### Screening single layers for a target electron affinity

The aim here is to find which of 10 single layers has an electron affinity of 3.799 eV within 0.070 eV, calculating the electron affinity with rSCAN in GPAW 26.7.0 for one candidate at a time. Before these calculations, all structures were relaxed with r2SCAN+D3(BJ). The following table gathers the band gap of the candidates, taken from earlier calculations.

```
candidate,band gap (eV)
Hf3Se5S,1.058
MoS2,1.736
ZrHfSe4,0.874
BiClO,3.167
SiS2,2.059
AlCl3,6.265
YCl3,5.518
Bi2Se3,1.196
GaTe,1.819
GaSe,2.557
```

Among single layers, a larger band gap has mostly gone along with a smaller electron affinity in earlier results, which served as a guide in this search.

For GaSe, the first candidate, the calculated electron affinity is 3.564 eV.

Since the result lies below the target, the next candidate has a smaller band gap. It is SiS2, at 2.059 eV, and it gives 3.850 eV.

This is the crystal the search was looking for, so no further candidates were examined.